The aim is to find the biaxial strain in the (10-10) plane at which Si (P6_3/mmc) has a mean nearest-neighbour distance of 2.3247 Å, within 0.0030 Å. The runs use modified Tersoff in LAMMPS. Calculations are available only at -3, -1.5, 0, +1.5 and +3 %.

The search starts at 0 %. This gives 2.3528 Å.
The last result was too high. In general, stretching a crystal usually moves its atoms apart. This led to -1.5 % as the next setting, with a result of 2.3261 Å.
This is close enough to the target. The search took two runs in all.